## Finding the biaxial strain in its plane that gives MnBi2Te4 (single layer) a target film height

Which biaxial strain in its plane brings the film height of MnBi2Te4 (single layer) to 10.54 Å, within 0.02 Å? Calculations with PBE in GPAW 26.7.0 can answer this. The available settings are limited to 0, +1, +2 and +3 %, so the answer has to be taken from among these.

At +2 %, the calculation gives 10.66 Å.

That is too high, and a single run does not show which way to go, so the next run was at +3 %. It gave 10.54 Å.

This lies within the tolerance, so the search ends here.